Target density of ZnCdTeSe (R3m) and the biaxial strain in the (0001) plane that yields it

The aim is to find the biaxial strain in the (0001) plane that brings the density of ZnCdTeSe (R3m) to 5.59 g/cm³, within 0.01 g/cm³. We answer this with Stillinger-Weber in LAMMPS 22 Jul 2025. The available settings are limited to -1.6, -0.8, 0, +0.8 and +1.6 %.

A first run at 0 % gives a value of 5.68 g/cm³.

So far the result is too high. From physics, stretching a crystal usually lowers its density. This points to +0.8 %, and the run gives 5.63 g/cm³.

From a straight line through the two most recent runs, the target lies at roughly +1.44 %. At +1.6 %, the closest available setting, we find 5.57 g/cm³.

None of the available settings gives a result within the tolerance. The results for the neighbours +0.8 % and +1.6 % enclose the target of 5.59 g/cm³, and +1.6 % lies nearest with 5.57 g/cm³. Interpolating linearly between them gives roughly +1.33 % for the target.